We have 11 crystals of space group Pm-3m and want one whose volume per atom is 21.882 Å³, give or take 0.500 Å³. The volume per atom is calculated with LDA in CP2K, one candidate at a time. Here is the mean atomic mass of each candidate, which we already know:

| candidate | mean atomic mass (u) |
|---|---|
| SnPb3Se4 | 132.02 |
| Pb4TeSe3 | 149.16 |
| Sc3InC | 52.34 |
| SnPb3Te4 | 156.34 |
| Cd4Se3S | 89.83 |
| In4SeS3 | 79.30 |
| Te | 127.60 |
| LaY3As4 | 88.16 |
| Ge4SeS3 | 58.21 |
| Sn3PbS4 | 86.45 |
| AlNi3C | 43.01 |

In earlier results for crystals of space group Pm-3m, those with a higher mean atomic mass have tended to show a larger volume per atom, and we use that to choose the next candidate. Starting with Pb4TeSe3, we get a volume per atom of 28.289 Å³. That is too high, so we moved to a crystal with a lower mean atomic mass: Te, at 127.60 u. It gives 31.401 Å³. For Te the result moved away from the target, which shows that the mean atomic mass alone does not settle it. The search continues. To bring the value down to the target, we chose a crystal with a lower mean atomic mass, namely Ge4SeS3 at 58.21 u. The result is 19.177 Å³. A linear estimate from the last two results points to a mean atomic mass near 73.57 u. The nearest remaining candidate is In4SeS3 (79.30 u), which gives 22.031 Å³. This is the one we were looking for, found after four runs.